**Step by step: matching a target volume per atom among crystals of space group Cm**

The task is to pick, from 8 crystals of space group Cm, a crystal whose volume per atom is 22.56 Å³, give or take 0.90 Å³. Each candidate is calculated in turn with PET-MAD-S 1.6, using UPET 0.3.1. The table below lists the mean atomic mass of each candidate, which is already known:

| candidate | mean atomic mass (u) |
|---|---|
| Mg2Zn2H5F3 | 20.1 |
| Zn2Ga2CdGeO8 | 41.7 |
| W4Si5Ge3 | 91.1 |
| Mg2Cd4Te5S | 97.4 |
| HfNbN2 | 74.9 |
| AuHgPbSb2 | 169.7 |
| Sn2Bi2Te4Se | 138.3 |
| VGaSb4Se10 | 87.3 |

Earlier results for crystals of space group Cm show that those with a higher mean atomic mass mostly have a larger volume per atom as well. We can use this to guide our choice among the candidates. The first candidate is Mg2Zn2H5F3. Its volume per atom comes out as 10.05 Å³. Since the value is too low, a crystal with a higher mean atomic mass is chosen next. This is HfNbN2, with 74.9 u, and it gives 11.27 Å³. Too low. So the next pick has a higher mean atomic mass. Mg2Cd4Te5S, with 97.4 u, gives 32.65 Å³. The last two results define a straight line, and that line meets the target at a mean atomic mass of about 86.8 u. Of the remaining candidates, VGaSb4Se10, with 87.3 u, is the best match. It gives 28.88 Å³. Here the search stops without a result. If we follow the rule that guided it and look at the values gathered so far, the mean atomic mass we are after should be between 74.9 u and 87.3 u. No untried candidate sits inside those bounds. Of all the crystals we computed in four runs, VGaSb4Se10 came closest, with a value of 28.88 Å³.